# Determination of the share of Al replaced by Ga at which AlBPN (P3m1) attains a prescribed band gap

For AlBPN (P3m1), the share of Al replaced by Ga is sought at which a band gap of 1.242 eV is obtained, with a tolerance of 0.050 eV. All runs were carried out with revPBE in GPAW 26.7.0. The set of settings for which runs are possible is limited to 0, 33.3, 66.7 and 100 %.

A first run at 66.7 % gives 0.653 eV.

This value is too low. Since a single run does not show in which direction the setting must be changed, a second calculation is performed at 100 %, which gives 0.361 eV.

The result moved away from the target, and the search is continued in the opposite direction at 33.3 %, where 0.942 eV is obtained.

The change moved the result towards the target without reaching it, so the setting is advanced further to 0 %. This gives 1.277 eV.

This is within the tolerance of the target, 1.242 eV, and the search was ended after four runs.